At which biaxial strain in the (001) plane does the density of In6AsP5 (C222) come to 4.68 g/cm³, within 0.01 g/cm³? I settle this with SevenNet-0 calculations in SevenNet. The protocol allows runs at -2.4, -1.2, 0, +1.2 and +2.4 % and at no other settings.

I begin with a run at -2.4 % and obtain 4.87 g/cm³. The last run left the value too high. Given that stretching a crystal usually lowers its density, the next setting should be -1.2 %. With it I get 4.81 g/cm³. Drawing a straight line through the last two runs puts the target at roughly +1.4 %. I take +1.2 %, the nearest available, and get 4.68 g/cm³. The result lies within the tolerance. I end the search after three runs.

I list the complete sequence of runs below, in the order in which I performed them.

| strain (%) | density (g/cm³) |
|---|---|
| -2.4 | 4.87 |
| -1.2 | 4.81 |
| 1.2 | 4.68 |